Here the question is which of 9 crystals of space group R3m that contain nitrogen reaches a band gap of 2.422 eV within 0.100 eV, answered by calculating one candidate at a time with LDA (VWN) in FLEUR MaX-R8.1. The geometries used here come from an earlier relaxation with PBEsol.

Already available for all candidates is the mean atomic mass, as listed here.

\begin{tabular}{lr}
\hline
candidate & mean atomic mass (u) \\
\hline
InBN2 & 38 \\
ZrTaCN & 75 \\
TaNbCN & 75 \\
ScGa2InN4 & 44 \\
GaBN2 & 27 \\
HfSi2N4 & 42 \\
NbVCN & 42 \\
Y2GaInN4 & 52 \\
AlBPN & 21 \\
\hline
\end{tabular}

In earlier results for crystals of space group R3m that contain nitrogen, a higher mean atomic mass usually came with a smaller band gap. Candidates were selected with this in mind.

To begin, ZrTaCN is taken, giving a band gap of 0.000 eV.

Since the value falls short, a candidate with a lower mean atomic mass comes next. That is GaBN2 (27 u), which gives 2.803 eV.

The linear estimate based on the last two results is a mean atomic mass of about 34 u. Of the candidates not yet calculated, InBN2 (38 u) lies nearest and yields 0.884 eV.

At the end of the search, no candidate matched. The results so far, combined with the rule that guided the selection, narrow the expected mean atomic mass to values between 27 u and 38 u. No candidate left untried falls within these bounds. The closest result, 2.803 eV, was obtained for GaBN2 over three runs in total.